We want to know at which biaxial strain in its plane the electron affinity of NbIBrO (single layer) reaches 4.756 eV, within 0.007 eV. We answer this with PBEsol calculations in Quantum ESPRESSO 7.5. Runs are available at -0.75, 0, +0.75 and +1.5 % and at no other settings.

Starting at 0 %, we get a result of 4.809 eV. Since the result is above the target and one run gives no direction, we add a run at +1.5 %, which yields 4.697 eV. From the last two results, a linear estimate places the target at roughly +0.71 %. The run at +0.75 %, the nearest available setting, yields 4.757 eV. The result is close enough to the target of 4.756 eV, and no further runs are needed.